Target: a longitudinal speed of sound of 5.8 km/s ± 0.1 km/s for Mo (bcc). Setting varied: share of Mo replaced by W. Method: PBEsol in VASP 6.6.1. Runs are available only at 0, 25, 50, 75 and 100 %.

We begin at 75 % and obtain 5.5 km/s. This is too low, and one run does not show which way to go, so a second run is made at 100 %. It gives 5.3 km/s. That moved away from the target. The search turns to the other side, at 50 %, giving 5.8 km/s. The search is complete after three runs, since this value is within the tolerance.